A computational search of crystals of two elements for a specified bulk modulus

The bulk modulus is to be calculated, candidate by candidate, for 10 crystals of two elements until one matches 69.09 GPa within 3.00 GPa. All runs use rVV10 in the unnamed code. The table lists the volume per atom for every candidate, taken from previous calculations.

| candidate | structure | volume per atom (Å³) |
|---|---|---|
| SnI2 | R-3m | 41.6 |
| GeI2 | R-3m | 36.8 |
| PdTe2 | Pa-3 | 25.9 |
| PdSe2 | Pa-3 | 21.2 |
| SiO2 | CdI2 type | 9.7 |
| Se2C | Pa-3 | 28.9 |
| Nb2O5 | C2/m | 14.4 |
| Ge2Te | P2_1/m | 29.2 |
| MoS2 | P6_3/mmc | 18.5 |
| NbS2 | Cmcm | 20.2 |

Prior data on crystals of two elements link a larger volume per atom with a lower bulk modulus in most cases. This relation directs the search.

Starting with PdSe2, we obtain a bulk modulus of 82.49 GPa. To lower the result, the search moves to a larger volume per atom with PdTe2 (25.9 Å³), which gives 70.45 GPa. With the target of 69.09 GPa met, this crystal is the one sought, found after two runs.